Crystals of space group C222: identification of a crystal with a specified band gap

Target: a band gap of 1.08 eV within 0.20 eV, among 11 crystals of space group C222. Each candidate was calculated individually with PBEsol using GPAW. All crystal structures were relaxed beforehand with PBE. The candidates and their known values of mean atomic mass are given in the table below.

| candidate | mean atomic mass (u) |
|---|---|
| Ti2NbMoSi8 | 42.44 |
| HfSi2O6 | 36.74 |
| ZrTi2NbO8 | 33.99 |
| Si2SnO6 | 30.10 |
| Mn2SeS | 55.23 |
| ZrSi2O6 | 27.04 |
| Zr2HfTiSe8 | 86.71 |
| Ti2GeO6 | 29.37 |
| ZrTi3O8 | 30.23 |
| Ti2Si3Ge | 42.10 |
| TiSi2O6 | 22.23 |

For crystals of space group C222, earlier results indicate that the band gap tends to be smaller when the mean atomic mass is higher. This was used to select the next candidate.

For Zr2HfTiSe8, the first candidate, the calculated band gap is 0.00 eV. Since the value falls short of the target, Mn2SeS was taken next because of its lower mean atomic mass of 55.23 u. The result is 1.04 eV. This crystal is the one sought, and the search ends after two runs.